A crystal with a band gap of 0.976 eV, within 0.200 eV, was searched for among 10 crystals of four elements. To this end, the band gap was computed with GPAW, using HSE06@PBE, for one candidate at a time. The crystal structures had been relaxed beforehand with PBE.

The table below summarizes the mean atomic mass of the candidates, which was known prior to the search.

| candidate | structure | mean atomic mass (u) |
|---|---|---|
| BaSrHf2O6 | Imm2 | 68 |
| Ba2NaLiP2 | P-62m | 61 |
| In2CdTe2Se2 | C2 | 108 |
| Cd5Te2Se2S | Cm | 101 |
| GaTlTeSe | Amm2 | 120 |
| CsNa2BO3 | Pmmn | 34 |
| SiGe2Sn3O12 | P2 | 40 |
| Ca2Mg4Bi3Sb | Cm | 93 |
| Al3Ga2InN6 | P1 | 35 |
| CaZnCd2O4 | P1 | 49 |

The choice of the next candidate was based on earlier results for crystals of four elements, according to which a higher mean atomic mass is mostly accompanied by a smaller band gap.

A value of 1.299 eV was obtained for the first candidate, In2CdTe2Se2. The result lay above the target. Accordingly, a candidate with a higher mean atomic mass was selected, namely GaTlTeSe (120 u), which gave 0.939 eV. With this value, the crystal sought was found, and no further candidates were examined.